We searched for the biaxial strain in the (0001) plane that gave GaInTeSe (R3m) a minimum direct gap of 0.713 eV, within 0.050 eV. The calculations used PBE+D3(BJ) in GPAW. The answer had to come from runs at -2.4, -1.2, 0 and +1.2 %. Those were the only settings allowed.

We started at 0 %. The result was 0.389 eV. This was too low. With one run only, the direction was unknown. A run at -1.2 % gave 0.614 eV. The direction was right and the step too short. So we tried -2.4 %, further on. The value was 0.855 eV. No setting met the tolerance. The target of 0.713 eV lay between the results of two neighbouring settings, -2.4 % and -1.2 %. Of the two, -1.2 % came closer, with 0.614 eV. Joining the two results by a straight line gave about -1.7 % for the target.

All runs described above are collected here, in the order in which they were done.

```
strain (%)  minimum direct gap (eV)
0                             0.389
-1.2                          0.614
-2.4                          0.855
```